### Setting the density of ZrTi6N7 (C2/m) through the choice of biaxial strain in the (001) plane

At which biaxial strain in the (001) plane does the density of ZrTi6N7 (C2/m) reach 5.629 g/cm³, within 0.010 g/cm³? r2SCAN calculations in VASP answer this. The available settings are -1.6, -0.8, 0, +0.8 and +1.6 %, and no others.

The first run, at -1.6 %, gives 5.819 g/cm³. So far the result is too high, and stretching a crystal usually lowers its density. The search therefore moves to 0 % and obtains 5.693 g/cm³. A straight line through the last two results points to roughly +0.81 %. We take +0.8 %, the nearest setting available, and get 5.631 g/cm³. The result is close enough to 5.629 g/cm³, and the search ends here.